Among 8 films with (001) faces that contain oxygen, a crystal is sought whose electron affinity equals 6.1 eV to within 0.1 eV. Candidates are calculated one after the other with LDA in CP2K. All values refer to crystal structures that had been relaxed with r2SCAN in an earlier step.

For each candidate, the band gap has been obtained in earlier calculations. These values are as follows.

| candidate | crystal structure | film | band gap (eV) |
|---|---|---|---|
| NaIO4(001) | I4_1/a | 5.7 Å | 2.72 |
| ScGaO3(001) | Pnma | 10.0 Å | 2.78 |
| TiO2(001) | C2/m | 12.5 Å | 2.38 |
| GeO2(001) | rutile | 5.8 Å | 2.28 |
| Ga2O3(001) | C2/m | 22.6 Å | 1.05 |
| CaTiO3(001) | Pnma | 5.3 Å | 2.89 |
| CaMoO4(001) | I4_1/a | 11.3 Å | 3.25 |
| Al2Ga2GeO8(001) | C2/m | 22.9 Å | 1.44 |

Among films with (001) faces that contain oxygen, a larger band gap has mostly gone with a smaller electron affinity in earlier results, and the search makes use of this.

1. The first candidate is Al2Ga2GeO8(001), whose electron affinity comes out as 5.6 eV.
2. Since the value is too low, a candidate with a smaller band gap follows, namely Ga2O3(001) with 1.05 eV. The calculation gives 6.1 eV.

The search is complete, since this crystal meets the target, 6.1 eV.